Using VASP with optB88-vdW, the density is calculated for one of 13 crystals of three elements after another, until one comes within 0.3 g/cm³ of 4.0 g/cm³. To guide the choice, the mean atomic mass is known for all candidates:

| candidate | mean atomic mass (u) |
|---|---|
| LuYN2 (P-3m1) | 73 |
| SrCuO2 (P4/mmm) | 46 |
| GaAuSe2 (P3m1) | 106 |
| Al3NiAg2 (P4/mmm) | 59 |
| TiSnS4 (P-6m2) | 49 |
| Sn2TeSe (P4/mmm) | 111 |
| ZnPtAs2 (R3m) | 103 |
| NaLuS2 (R-3m) | 66 |
| LuScS2 (P4/mmm) | 71 |
| HfPtSi (half-Heusler) | 134 |
| GaBP2 (P-4m2) | 36 |
| TaVW2 (Pmmm) | 150 |
| ZrTi2N3 (I4/mmm) | 38 |

In earlier results for crystals of three elements, the ones with a higher mean atomic mass mostly had a higher density as well. This serves as a guide for the search.

Starting with TaVW2, the calculation gives 15.7 g/cm³. That is above the target. Next comes GaBP2, with a lower mean atomic mass of 36 u, and it gives 3.7 g/cm³. This crystal is within the tolerance, and the search is complete.